Among 15 films that contain aluminium, one with an ionisation energy of 5.24 eV is sought. The tolerance is 0.10 eV. Candidates are calculated one after another with PBE in CP2K. The crystal structures had been relaxed with LDA before these calculations.

Previous calculations provide the band gap of all candidates. The table below lists them.

| candidate | crystal structure | film | band gap (eV) |
|---|---|---|---|
| YScAl2N4(110) | – | 8 Å, Y at the surface | 0.299 |
| Li3AlGa2O6(100) | C2/m | 12.9 Å | 2.231 |
| GaAlP2(11-20) | P3m1 | 7.6 Å | 1.838 |
| Al2AsP(11-20) | P3m1 | 5.9 Å | 1.120 |
| YAlO3(11-20) | P3m1 | 9.9 Å | 2.921 |
| Ga3AlN4(010) | Cm | 7.9 Å | 2.088 |
| LuScAl2N4(110) | – | 8 Å, Lu at the surface | 0.664 |
| AlN(10-10) | wurtzite | 5.4 Å | 2.721 |
| ScZnAlO4(11-20) | R3m | 8.0 Å | 3.239 |
| Al5SbAs3P(11-20) | R3m | 8.1 Å | 0.924 |
| Al2Ga3As2P3(11-20) | R3m | 7.8 Å | 1.166 |
| GaAlSb2(11-20) | R3m | 8.6 Å | 0.634 |
| Al2CO(11-20) | P-6m2 | 5.1 Å | 2.106 |
| AlGaInN3(001) | P2_1 | 4.9 Å | 1.348 |
| Al2InBSb4(11-20) | R3m | 4.2 Å | 1.266 |

The choice of candidates is guided by earlier results. For films that contain aluminium, those with a larger band gap mostly have a higher ionisation energy. The first run is for Al2AsP(11-20). It gives 5.69 eV. This result is too high. A crystal with a smaller band gap is therefore next. This is Al5SbAs3P(11-20), with a band gap of 0.924 eV. It gives 5.23 eV. This is within the tolerance. This crystal is the one sought.